The task was to find which of 15 crystals that contain gallium had a maximum atomic spin moment of 4.5 μB, within 0.2 μB. The maximum atomic spin moment was calculated with PBE+U in VASP 6.6.1 for one candidate at a time. The following table gives the volume per atom of the candidates, which had been calculated earlier.

```
candidate	volume per atom (Å³)
EuGa9Fe2 (P6/mmm)	17.8
Sr2GaFeF9 (P2_1)	14.6
Ba2CrGaO5 (Imma)	14.9
GdGaCo (Pnma)	21.1
SrCr2Ga2O7 (C2/c)	14.7
Na3Gd3GaAs4 (P6_3mc)	24.9
Mg2Mn9GaO16 (R3m)	11.4
GaFeNiO4 (Imma)	10.7
MnGaAgO4 (Cmcm)	12.2
Sr2GaCoO5 (Fmmm)	13.8
Mn6GaO8 (R-3m)	14.7
Gd2Al7Ga3 (P6_322)	19.0
GaTlNiF6 (P-31c)	13.7
GaCoAg2F7 (Imma)	13.9
Eu3Ga2Fe6 (Im-3m)	17.4
```

For crystals that contain gallium, earlier results had shown that a larger volume per atom mostly went with a larger maximum atomic spin moment. The next candidate was chosen with this in mind. The first candidate was GaFeNiO4, with a calculated maximum atomic spin moment of 4.2 μB. To bring the value up, a candidate with a larger volume per atom was needed. The choice was Mg2Mn9GaO16, at 11.4 Å³, and its result was 4.6 μB. Since this was close enough to 4.5 μB, this crystal was the one looked for and the search ended after two runs.